At which biaxial strain in the (100) plane does the density of MgZn3O4 (Cm) come to 5.06 g/cm³, within 0.01 g/cm³? This is determined below with PBEsol in the unnamed plane-wave code. The settings considered here are restricted to -2.4, -1.2, 0, +1.2 and +2.4 %.

A first calculation at 0 % gives 5.00 g/cm³. It is known that stretching a crystal usually lowers its density. With the current value too low, the calculation was therefore repeated at -2.4 %, which yielded 5.13 g/cm³. From a straight line through the two most recent results, the target is expected at about -1.1 %. The run is made at -1.2 %, the nearest available setting, and gives 5.06 g/cm³. The target is thus reached within the tolerance, and the search was completed after three runs.

For reference, the runs discussed above are collected in the table below in the sequence in which they were carried out.

| strain (%) | density (g/cm³) |
|---|---|
| 0 | 5.00 |
| -2.4 | 5.13 |
| -1.2 | 5.06 |